### A step-by-step search among crystals of space group I-4m2 for a target minimum direct gap

In this example we search among 9 crystals of space group I-4m2. The goal is a minimum direct gap of 0.327 eV, within 0.050 eV. We run AM05 calculations in SIESTA, one candidate after another. Before these calculations, the structures were relaxed. The method used for that step was PBEsol. Each candidate has a known mean atomic mass. The following table lists them.

| candidate | mean atomic mass (u) |
|---|---|
| Al2BSb2As | 64 |
| Al2GaSb2As | 74 |
| Al2BP3 | 26 |
| Al2InSb2As | 81 |
| In2BP3 | 56 |
| Ga2BP3 | 41 |
| Al5As4P | 47 |
| Ga5As4P | 68 |
| MgZn2S3 | 42 |

The mean atomic mass is a good guide here. For crystals of space group I-4m2, earlier results show that a higher mean atomic mass mostly means a smaller minimum direct gap. We choose candidates with this in mind.

The first candidate is Al2BP3. Its minimum direct gap comes out as 0.937 eV.

This result is too high. So we pick a crystal with a higher mean atomic mass. We choose Ga2BP3, whose mean atomic mass is 41 u. It gives 0.614 eV.

A straight line through the last two results puts the target at a mean atomic mass of about 54 u. Of the remaining candidates, In2BP3 comes nearest (56 u), and it gives 0.353 eV.

This crystal is the one we wanted. The search ends after three runs.